We want to find, among 14 crystals of space group I4/mmm, a crystal whose transverse speed of sound is 2.140 km/s, allowing 0.100 km/s. The transverse speed of sound is calculated for one candidate after another with PBEsol in the unnamed plane-wave code. Before choosing, we list the volume per atom of each candidate, which earlier calculations have already provided.

| candidate | volume per atom (Å³) |
|---|---|
| Ce2CuO4 | 12.9 |
| Y2CuO4 | 12.1 |
| Nb8Sn | 17.9 |
| Al4CuMo | 17.3 |
| Sc2AlN3 | 10.3 |
| Al4CoNiRu2 | 12.4 |
| TaNi2Si2 | 12.6 |
| InAu2 | 18.8 |
| NbNi2Si2 | 12.7 |
| AlCuPd2 | 13.4 |
| AlCuPt2 | 13.6 |
| Ga7In | 18.8 |
| Nb2Mo | 16.7 |
| Sc2InN3 | 11.6 |

For crystals of space group I4/mmm, earlier results suggest that where the volume per atom is larger, the transverse speed of sound is mostly lower. That points us toward the next candidate.

The search begins with Sc2InN3, whose transverse speed of sound turns out to be 4.747 km/s.

Too high. The next candidate, Al4CuMo, has a larger volume per atom of 17.3 Å³ and gives 4.101 km/s.

We are above the target, so we move to a larger volume per atom and take InAu2 (18.8 Å³). The result is 1.112 km/s.

The straight line through the two most recent results meets the target at a volume per atom near 18.3 Å³. So Nb8Sn is next, at 17.9 Å³, and it gives 2.099 km/s.

This is the crystal we were looking for, and the search ends here.